I looked for a crystal among 14 crystals of three elements whose effective electron mass is 1.025 mₑ, allowing 0.030 mₑ either way, using r2SCAN in VASP 6.6.1 on one candidate at a time. I used structures relaxed with PBEsol as input for these calculations.

The band gap of each candidate is known from earlier calculations:

```
candidate,structure,band gap (eV)
Hf2TiO6,P-3m1,2.302
CsLi3Br4,Pm-3m,3.729
Sc5GaN6,P-6m2,1.375
Sc3InN4,C2/m,1.076
Al2SbAs,P-4m2,1.074
Cs3LiBr4,Pm-3m,4.184
GdScO3,P3m1,3.947
Al5AsP4,R3m,1.609
GaInS2,Pmn2_1,1.643
AlInO3,R3c,3.100
AlBO3,R-3c,6.818
CdTeO4,Pmn2_1,1.760
MgCdO2,P3m1,1.244
ScAlO3,P3m1,4.332
```

The choice is guided by earlier results for crystals of three elements, where a larger band gap has mostly come with a larger effective electron mass.

The first run, on GaInS2, gives 0.282 mₑ. That is too low, so I take a crystal with a larger band gap: GdScO3, with 3.947 eV. It gives 1.029 mₑ. This crystal meets the target within the tolerance, and I stopped after two runs.